Which of 14 crystals that contain cobalt has a transverse speed of sound of 2.3 km/s, within 0.1 km/s? Each candidate is calculated in turn. The calculations use PET-OMat-S in UPET.

For each candidate, the volume per atom is known from previous calculations. The table collects these values.

```
candidate    structure  volume per atom (Å³)
Ta2Co9Mo          R-3m                  11.8
CoNi2PtGe4          Pm                  14.4
TiAlCoNi          Pmmm                  12.6
Co3Pd             Pmmm                  12.1
Co3NiH4          Pm-3m                   6.4
Na2CoPbO4         C2/m                  12.5
Co5Ir5Ru2         P3m1                  13.1
Al2Co5Cu3           Pm                  11.8
CoCuW2          P4/mmm                  13.6
Co2Ni3PdRu2       Pmm2                  12.3
CoNi2Ru           R-3m                  11.8
CoIrSiGe          Pmm2                  13.4
Fe3Co3Ni2         P2/c                  11.2
Ta3NbCo8          P3m1                  12.6
```

Earlier results cover crystals that contain cobalt. In them, a lower transverse speed of sound usually accompanies a larger volume per atom. That trend guides which candidate comes next.

1. The search starts with Co3Pd. The result is 2.9 km/s.
2. The result is above the target. So a crystal with a larger volume per atom comes next: CoNi2PtGe4, at 14.4 Å³. It yields 2.3 km/s.

It matches the target of 2.3 km/s. The search stops after two runs.